# Searching crystals that contain oxygen for a target Young's modulus

The search covers 12 crystals that contain oxygen and seeks a Young's modulus of 52.1 GPa, within 9.0 GPa, using PBEsol in Quantum ESPRESSO 7.5 for one candidate after another.

The following table gives the formation energy of each candidate from earlier calculations.

```json
[
  {"candidate": "Li3VO4", "structure": "I-42m", "formation energy (eV/atom)": -2.405},
  {"candidate": "Mg2TiSnO6", "structure": "R3", "formation energy (eV/atom)": -2.566},
  {"candidate": "BaSiO3", "structure": "cubic perovskite", "formation energy (eV/atom)": -2.653},
  {"candidate": "ZnCO3", "structure": "R-3c", "formation energy (eV/atom)": -1.499},
  {"candidate": "MgHfB2O6", "structure": "R-3", "formation energy (eV/atom)": -2.927},
  {"candidate": "BaWO4", "structure": "I4_1/a", "formation energy (eV/atom)": -2.677},
  {"candidate": "Sr6SnPbO2", "structure": "Fm-3m", "formation energy (eV/atom)": -1.562},
  {"candidate": "MgCO3", "structure": "R-3c", "formation energy (eV/atom)": -2.133},
  {"candidate": "Si2GeSnO8", "structure": "C2", "formation energy (eV/atom)": -2.178},
  {"candidate": "Ba2TaAlO6", "structure": "P4/mmm", "formation energy (eV/atom)": -3.063},
  {"candidate": "Na6AgAuO2", "structure": "Fm-3m", "formation energy (eV/atom)": -0.689},
  {"candidate": "Li2MgGeO4", "structure": "C2/m", "formation energy (eV/atom)": -2.208}
]
```

The search relies on a trend from earlier results for crystals that contain oxygen: where the formation energy is higher, the Young's modulus is mostly lower.

The first result, for MgHfB2O6, is 203.9 GPa. The value is too high, so ZnCO3, with a higher formation energy of −1.499 eV/atom, comes next and gives 144.2 GPa. Since the value lies above the target, the search picks Na6AgAuO2, whose formation energy of −0.689 eV/atom is higher. It gives 51.2 GPa. This crystal is the one the search looks for, so the search stops here.